A band gap of 3.2 eV, to within 0.2 eV, is wanted from among 11 crystals of space group P6_3mc that contain oxygen. The band gap is worked out in Quantum ESPRESSO with PBEsol, one crystal at a time.

The volume per atom of every candidate is already known from earlier calculations. The values are these.

```
candidate  volume per atom (Å³)
ZrSiO4                    23.36
BaPtO3                    15.42
TiGeO4                    22.65
HfGeO4                    25.32
Ti3NbO8                   11.59
BaNiO3                    13.04
Mg2Ti3O8                  10.86
MgZn2O3                   11.82
TiSiO4                    20.57
TiSnO4                    26.53
MgCd4O5                   15.41
```

Earlier results for crystals of space group P6_3mc that contain oxygen show that those with a larger volume per atom mostly have a larger band gap. This guides the choice here, though the rule is drawn from crystals of space group P6_3mc that contain oxygen only.

The search starts with ZrSiO4, whose band gap comes out at 5.0 eV.

Above the target, so the search moves to a smaller volume per atom. BaPtO3, with 15.42 Å³, gives 2.0 eV.

Since the value is too low, TiSiO4 is chosen for its larger volume per atom of 20.57 Å³. Its result is 4.1 eV.

Nothing suitable turned up in three runs. The guiding rule, applied to the results to date, places the volume per atom between 15.42 Å³ and 20.57 Å³. No untested candidate lies in that interval. The closest value was that of TiSiO4, at 4.1 eV.